For Si4SnC5 (I-4m2), find the biaxial strain in the (001) plane at which the maximum zone-centre phonon frequency without LO shift comes to 844.17 cm⁻¹ within 2.00 cm⁻¹. Each run is a calculation with PBE in VASP. Results can be obtained for -1.5, -0.75, 0, +0.75 and +1.5 %, and for no other settings.

Starting at 0 %, the result is 860.84 cm⁻¹. One run cannot tell which way lowers the value, so the next is at −0.75 %. It gives 872.76 cm⁻¹. Drawing a straight line through the last two results puts the target at about +1.05 %, so +0.75 % is run next and gives 849.05 cm⁻¹. Right direction, too short a step: +1.5 % is tried next and gives 837.50 cm⁻¹. The target of 844.17 cm⁻¹ lies between the results for +0.75 % and +1.5 %, which are neighbouring settings, but neither result is within the tolerance. The closest is +0.75 %, with 849.05 cm⁻¹. A straight line between the two results reaches the target at about +1.07 %.